Search over 12 crystals of space group I4/m for a transverse speed of sound of 1.3 km/s within 0.2 km/s. Method: PBEsol in VASP, one candidate per run. Candidates with their known mean atomic mass:

<table>
<tr><th>candidate</th><th>mean atomic mass (u)</th></tr>
<tr><td>Sc4InN5</td><td>36</td></tr>
<tr><td>YAl4N5</td><td>27</td></tr>
<tr><td>Tl2TeS4</td><td>95</td></tr>
<tr><td>NbNi4</td><td>66</td></tr>
<tr><td>YIn4N5</td><td>62</td></tr>
<tr><td>Pt4Mo</td><td>175</td></tr>
<tr><td>In2TeS4</td><td>69</td></tr>
<tr><td>Mg4ZnO5</td><td>24</td></tr>
<tr><td>Sc4AlN5</td><td>28</td></tr>
<tr><td>TaAg4</td><td>122</td></tr>
<tr><td>Tl2Te5</td><td>150</td></tr>
<tr><td>Ga2Te5</td><td>111</td></tr>
</table>

Earlier results for crystals of space group I4/m show that those with a higher mean atomic mass mostly have a lower transverse speed of sound. This guides the choice.

The first run, for Mg4ZnO5, gives 5.1 km/s. To come down, the search turns to a higher mean atomic mass: TaAg4 (mean atomic mass 122 u) yields 1.8 km/s. By a straight line through the last two results, the target lies at a mean atomic mass of about 137 u, so Tl2Te5 (150 u) is next: 1.2 km/s. This matches 1.3 km/s within the tolerance, so this crystal is the one looked for.